### Tuning the minimum direct gap of Se (P3_121) by strain along [11-20] under uniaxial stress

The task is to find the strain along [11-20] under uniaxial stress that brings the minimum direct gap of Se (P3_121) to 0.335 eV within 0.007 eV. To this end, calculations were performed with LDA in CP2K. Only the settings -2, -1, 0, +1 and +2 % are open to calculation in the present work.

The initial run was made at 0 % and produced 0.291 eV.

As the value is too low and the direction of the dependence is not yet known, a second run followed at +2 %, with the result 0.367 eV.

A straight line through the last two runs reaches the target at about +1.2 %. The nearest available setting is +1 %, which gave 0.331 eV.

This value agrees with the target of 0.335 eV within the tolerance, and the search ends here.

For reference, all runs reported so far are summarised in the table below, in order of execution.

| strain (%) | minimum direct gap (eV) |
|---|---|
| 0 | 0.291 |
| 2 | 0.367 |
| 1 | 0.331 |